Among 8 crystals of three elements, one with an electronic permittivity of 9.20 (tolerance 0.30) is sought. Each candidate is calculated separately, PBE+D2 in Quantum ESPRESSO. Before the calculations, each structure was relaxed using PBE. Each candidate's band gap is already known from earlier calculations, as listed below.

```
candidate                  band gap (eV)
NaNbO3 (R3m)                       2.449
ScGaN2 (R-3m)                      1.471
KNbO3 (R3m)                        2.471
ScInN2 (R-3m)                      1.869
LiIO3 (P6_3)                       3.653
RbZnF3 (cubic perovskite)          3.679
KZnF3 (cubic perovskite)           3.697
KNbO3 (Amm2)                       2.212
```

In earlier results for crystals of three elements, band gap and electronic permittivity mostly move in opposite directions: a larger band gap goes with a lower electronic permittivity. The next candidate is chosen on that basis. Run 1, LiIO3: 3.62. To bring the value up, ScInN2 is chosen for its smaller band gap (1.869 eV). Result: 9.23. This crystal meets the target within the tolerance. The search stops here.